# Finding the strain along [010] under uniaxial stress that gives KHf2BiO6 (Pmm2) the wanted uniaxial stress

Let's find which strain along [010] under uniaxial stress brings the uniaxial stress of KHf2BiO6 (Pmm2) to 5.867 GPa, within 0.700 GPa. The calculations use r2SCAN in VASP. The set of possible runs is limited to -3, -1.5, +1.5 and +3 %.

So first we try -1.5 %. That gives -3.554 GPa. The current value is too low. It is known that more stretching needs more tensile stress. Following that, the next setting is +3 %, with a result of 5.826 GPa. That is within the tolerance, so the search ends here, after two runs.